Among 12 crystals of space group Cmmm, one with a maximum zone-centre phonon frequency without LO shift of 169 cm⁻¹ (tolerance 30 cm⁻¹) is sought. Each candidate is calculated separately, PET-OMat-S in UPET. Known mean nearest-neighbour distances of the candidates, from earlier calculations:

| candidate | mean nearest-neighbour distance (Å) |
|---|---|
| TaW | 2.800 |
| YIr2ReSi2 | 2.570 |
| YScGaN3 | 2.174 |
| CsRbFe4As4 | 2.599 |
| ReW2S6O3 | 2.136 |
| WMoO6 | 1.914 |
| TaAg | 2.760 |
| GdGa2Ni | 2.575 |
| TaV4RuO12 | 1.952 |
| Al3Fe5 | 2.457 |
| SiGeO4 | 1.823 |
| Ba3HfSn2S9 | 2.700 |

In earlier results for crystals of space group Cmmm, mean nearest-neighbour distance and maximum zone-centre phonon frequency without LO shift mostly move in opposite directions: a larger mean nearest-neighbour distance goes with a lower maximum zone-centre phonon frequency without LO shift. The next candidate is chosen on that basis.

SiGeO4 is calculated first and gives 840 cm⁻¹. The result is too high. Moving to a larger mean nearest-neighbour distance, Ba3HfSn2S9 at 2.700 Å gives 388 cm⁻¹. Too high, so a crystal with a larger mean nearest-neighbour distance is next: TaW (mean nearest-neighbour distance 2.800 Å). It gives 186 cm⁻¹. This crystal meets the target within the tolerance. The search stops here.